This page tracks a search among 13 crystals of space group R3m that contain boron. The goal is a bulk modulus of 85 GPa, give or take 6 GPa. Candidates are calculated one by one with PET-OMat-S in UPET.

The volume per atom of every candidate is already known from earlier calculations. Here they are.

```
candidate   volume per atom (Å³)
Li3Ti2Ir3B                  12.9
In5B2As3P4                  23.4
GaBN2                        8.8
AlBBiAs                     22.6
AlBSb2                      24.2
ScGe3B3                     16.9
AlB3As2P2                   14.7
InB6Sb7                     20.6
Ga3B2P5                     17.0
Li3Nb2Ir3B                  13.2
Al2B3As5                    17.6
Al5B2N7                      9.4
B4SbAsP2                    13.9
```

We pick candidates using earlier results for crystals of space group R3m that contain boron. In that group, a larger volume per atom mostly means a lower bulk modulus.

The first candidate is InB6Sb7. Its bulk modulus comes out as 65 GPa. The value falls short. Al2B3As5 has a smaller volume per atom, namely 17.6 Å³. We calculate it and get 91 GPa. This is the crystal the search was after. It took two runs to find it.